Which of 13 strontium vacancies has a defect formation energy of 9.6 eV, within 0.3 eV? The defect formation energy is calculated with r2SCAN in the unnamed plane-wave code, one candidate at a time.

From earlier calculations, the outward shift of the neighbours is known for every candidate:

```
candidate	crystal structure	defect	mean outward shift of neighbours (Å)
Sr3NbAl2O9	P-3m1	Sr vacancy (site 2 of 2), cell of 44 atoms	0.06
SrCl2	fluorite	Sr vacancy, cell of 23 atoms	0.08
BaSrTi2O6	R3m	Sr vacancy, cell of 39 atoms	0.08
SrTa2O6	P4/mmm	Sr vacancy, cell of 35 atoms	0.07
SrCu2Sb2	P4/nmm	Sr vacancy, cell of 29 atoms	-0.02
SrSe	rock salt	Sr vacancy, cell of 31 atoms	0.08
SrCd2Sb2	P-3m1	Sr vacancy, cell of 44 atoms	-0.07
SrCa2F6	I4/mmm	Sr vacancy, cell of 35 atoms	0.09
SrCu2O3	Cmmm	Sr vacancy, cell of 35 atoms	0.14
SrAu5	P6/mmm	Sr vacancy, cell of 53 atoms	-0.03
Sr2TiO4	Immm	Sr vacancy, −0.75% biaxial strain in the (100) plane, cell of 34 atoms	0.12
SrAlGeH	P3m1	Sr vacancy, cell of 35 atoms	0.01
SrNi2Ge	P6_3/mmc	Sr vacancy, cell of 31 atoms	0.00
```

In earlier results for strontium vacancies, crystals with a larger outward shift of the neighbours mostly show a higher defect formation energy, and the candidates are chosen accordingly.

The Sr vacancy in SrCa2F6 is the first candidate. Its defect formation energy is 15.0 eV. The Sr vacancy in SrAlGeH follows, as its outward shift of the neighbours of 0.01 Å is smaller and the last result was too high. The result is 4.8 eV. Drawing a straight line through the last two results points to an outward shift of the neighbours of about 0.05 Å. The Sr vacancy in Sr3NbAl2O9, with 0.06 Å, is nearest among those left and gives 9.6 eV. This is within the tolerance of the target, so this crystal is the one sought.